### Searching crystals of space group R-3m for a target density of states at the Fermi level

Target: a density of states at the Fermi level of 1.04 states/eV per atom ± 0.04 states/eV per atom, sought among 12 crystals of space group R-3m. Each candidate is a separate PBE calculation in VASP 6.6.1.

Known values of mean atomic mass for all candidates:

| candidate | mean atomic mass (u) |
|---|---|
| ZrNbC2 | 52.0 |
| ScNbC2 | 40.5 |
| InCd | 113.6 |
| RhRu | 102.0 |
| CoNiSi4 | 38.3 |
| TaNbSi2 | 82.5 |
| CuPdSi4 | 47.1 |
| NiAg | 83.3 |
| MnW | 119.4 |
| FeCuSi4 | 38.6 |
| NiCuSi4 | 39.1 |
| TiMo | 71.9 |

Among crystals of space group R-3m, a higher mean atomic mass has mostly gone with a higher density of states at the Fermi level in earlier results. The search used this as a guide. First candidate: ScNbC2, 0.16 states/eV per atom. The value is below the target, so RhRu is chosen for its higher mean atomic mass of 102.0 u. Its result is 1.04 states/eV per atom. The result lies within the tolerance, which makes this the crystal being looked for.